## Biaxial strain in the (11-20) plane required for a target density in ScInN2 (R-3m)

Calculations with PET-OMat-S in UPET are used to find the biaxial strain in the (11-20) plane at which ScInN2 (R-3m) has a density of 6.11 g/cm³, within 0.02 g/cm³. No settings other than 0, +1, +2 and +3 % can be used for runs.

A first run is made at 0 % and gives 6.35 g/cm³. The value obtained so far is too high. Since stretching a crystal usually lowers its density, +1 % was run next, and 6.26 g/cm³ was obtained.

A linear estimate from the last two runs places the target at about +2.7 %. The run is made at +3 %, the nearest available setting, and gives 6.08 g/cm³. The results at +1 % and +3 % bracket the target. A run at +2 % is therefore made and yields 6.17 g/cm³. Neither +2 % nor +3 % gives a result within the tolerance, although the target of 6.11 g/cm³ lies between them and no setting exists between the two. The best of them is +3 %, at 6.08 g/cm³. A straight line between their results meets 6.11 g/cm³ at about +2.7 %.